Which of 9 crystals of space group Imm2 that contain silicon has a density of states near the Fermi level of 0.54 states/eV per atom, within 0.01 states/eV per atom? We calculated the density of states near the Fermi level with PBEsol in Quantum ESPRESSO 7.5, one candidate at a time. Before these calculations, the structures were relaxed with PBE. The table gives the mean atomic mass, known beforehand for all candidates.

| candidate | mean atomic mass (u) |
|---|---|
| CaZrSi2Sn2 | 70.82 |
| SrZrSi2Ge2 | 63.38 |
| CaZrSi2Sb2 | 71.83 |
| Hf2CoPt2Si4 | 102.05 |
| SiC | 20.05 |
| CaZrSi2Pb2 | 100.31 |
| Hf2CoNi2Si4 | 71.74 |
| CoPtRuSi6 | 58.18 |
| CaZrSi2Ge2 | 55.46 |

For crystals of space group Imm2 that contain silicon, earlier results show that the density of states near the Fermi level is mostly higher where the mean atomic mass is higher. The search made use of this.

We began with CoPtRuSi6, which gives 0.37 states/eV per atom.

To raise the result, we chose CaZrSi2Sb2, whose mean atomic mass is higher (71.83 u). This gives 0.58 states/eV per atom.

The linear estimate for the mean atomic mass is 69.23 u. Among those left, CaZrSi2Sn2 is closest, at 70.82 u. Its value is 0.54 states/eV per atom.

Its value matches 0.54 states/eV per atom within the tolerance, so this crystal is the one we looked for.